A search of crystals that contain nitrogen for a given band gap

The question to be answered is which of 9 crystals that contain nitrogen has a band gap of 1.18 eV, within 0.10 eV. The band gap is calculated for one candidate at a time with AM05 in Quantum ESPRESSO 7.5. The geometries were taken from an earlier relaxation carried out with PBEsol. The search is guided by the mean atomic mass, which is known for each candidate and given in the table below.

```
candidate  structure  mean atomic mass (u)
HfSi4GeN8         P1                  34.0
P3N5            Imm2                  20.4
Al4InN5          R3m                  29.3
ZrRuWN3          P-6                  69.7
Ta5CrC3N3       Imm2                  86.2
Nb6WC2N5        P3m1                  59.7
Sc3In5N8       P-42m                  51.3
HfTaNb2N4       P3m1                  75.2
Si3N4          Fd-3m                  20.0
```

Earlier results for crystals that contain nitrogen show a tendency for a higher mean atomic mass to go with a smaller band gap, and this tendency guides the search.

ZrRuWN3 is calculated first. The result is 0.00 eV.

Since the result falls short of the target, the next candidate should have a lower mean atomic mass. Sc3In5N8 is chosen (51.3 u), and 1.17 eV is obtained.

Since the target of 1.18 eV is met within the tolerance, this crystal is taken as the answer.